Search over 10 crystals that contain selenium for a mean nearest-neighbour distance of 2.4944 Å, within 0.0100 Å. Method: PBE+D3(BJ). Program: GPAW. One candidate per run.

For every candidate, the mean atomic mass is already known. It is listed below.

```json
[
  {"candidate": "TiTaSe2S2", "structure": "P-6m2", "mean atomic mass (u)": 75.1},
  {"candidate": "Al8Te3Se3S2", "structure": "P3m1", "mean atomic mass (u)": 56.2},
  {"candidate": "VPt3Se8", "structure": "P-3m1", "mean atomic mass (u)": 105.7},
  {"candidate": "Sn2SeS3", "structure": "Pmc2_1", "mean atomic mass (u)": 68.8},
  {"candidate": "Ga2SeS2", "structure": "P-3m1", "mean atomic mass (u)": 56.5},
  {"candidate": "Zr2HfSe6", "structure": "P-31m", "mean atomic mass (u)": 92.8},
  {"candidate": "ReWSe3S", "structure": "P3m1", "mean atomic mass (u)": 106.5},
  {"candidate": "Sb8Te10SeS", "structure": "P-1", "mean atomic mass (u)": 118.1},
  {"candidate": "Ga3SeS2", "structure": "C2/m", "mean atomic mass (u)": 58.7},
  {"candidate": "HfSnSe2S2", "structure": "Pm", "mean atomic mass (u)": 86.5}
]
```

Trend for crystals that contain selenium: higher mean atomic mass, mostly larger mean nearest-neighbour distance. Used to guide the search.

Starting with HfSnSe2S2 gives a mean nearest-neighbour distance of 2.5923 Å.

Too high. Next is a crystal with a lower mean atomic mass, TiTaSe2S2 at 75.1 u. Result: 2.5110 Å.

A straight line through the last two points meets the target near a mean atomic mass of 72.8 u. Among those left, Sn2SeS3 is nearest with 68.8 u. Its result is 2.6028 Å.

The result for Sn2SeS3 moved away from the target, against the rule of thumb. So the mean atomic mass is not all that counts. The search goes on. Since the value is too high, I choose a crystal with a lower mean atomic mass, namely Al8Te3Se3S2 at 56.2 u. Its result is 2.4957 Å.

This is the one that was looked for, with the target of 2.4944 Å met.